Target: an electron affinity of 3.37 eV, within 0.05 eV, among 11 films that contain phosphorus. Each candidate is calculated with PBE0@PBE in GPAW 26.7.0, one after the other. These calculations start from structures relaxed with another method, PBE. Earlier calculations provide the band gap for the candidates as follows.

```
candidate        crystal structure                     film  band gap (eV)
B7As2P5(110)                     –  11 Å, As at the surface            1.8
Al4GaAs2P3(100)               Imm2                    5.9 Å            1.7
AlGa2P2N(010)                   Cm                    5.5 Å            2.3
Al3BP4(010)                     Cm                    5.6 Å            2.1
SrZnPF(100)                 P4/nmm                    4.0 Å            2.8
AlP(11-20)                wurtzite                    7.8 Å            3.3
AlB2P3(110)                 Cmc2_1                   10.3 Å            2.4
LiZnP(110)            half-Heusler                    6.1 Å            2.2
GaInAsP(11-20)                P3m1                    8.3 Å            2.6
GaInP2(11-20)                  R3m                    6.1 Å            1.9
AlIn2As2P(010)                  Cm                    4.2 Å            3.2
```

Earlier results for films that contain phosphorus show that those with a larger band gap mostly have a smaller electron affinity. The search uses this to choose the next candidate.

The search starts with AlGa2P2N(010), which gives 4.03 eV.

The result lies above the target. Next is SrZnPF(100), whose band gap of 2.8 eV is larger, and the calculation gives 2.57 eV.

With the value too low, AlB2P3(110) follows, with a smaller band gap of 2.4 eV. It yields 3.51 eV.

The linear estimate from the last two results is a band gap of about 2.5 eV. The closest remaining candidate is GaInAsP(11-20), with 2.6 eV. It gives 3.36 eV.

The value meets the target 3.37 eV within the tolerance, so this crystal is the result of the search.